### Finding the pressure that gives GeC (P3m1) a chosen maximum zone-centre phonon frequency without LO shift

At what pressure does the maximum zone-centre phonon frequency without LO shift of GeC (P3m1) reach 844 cm⁻¹, within 5 cm⁻¹? Calculations with PET-OMat-S in UPET answer this. The choice of setting is limited to 0, 5, 10 and 20 GPa.

The first run, at 0 GPa, gives 751 cm⁻¹. The result is too low, and the first run sat at the edge of the range. So only one direction is left. Running 10 GPa gives 800 cm⁻¹.

By a linear estimate, the target lies at about 19.0 GPa. The closest available setting is 20 GPa, and it gives 844 cm⁻¹. That is within the tolerance, so no further run is needed. Total: three runs.